### The strain along [0001] under uniaxial stress at which CrSi2 (P6_422) reaches the transverse strain I was after

For CrSi2 (P6_422), I searched for the strain along [0001] under uniaxial stress that sets its transverse strain to -0.257 %, within 0.050 %, using r2SCAN in VASP 6.6.1. Only the following settings could be computed: -2.4, -1.2, +1.2 and +2.4 %.

My first run, at -1.2 %, gives 0.269 %. So far the value was too high. It is well established that a crystal that is stretched in one direction usually shrinks across it, so the next setting to try was +1.2 %, and it gave -0.254 %. This is within the tolerance, so the search is over.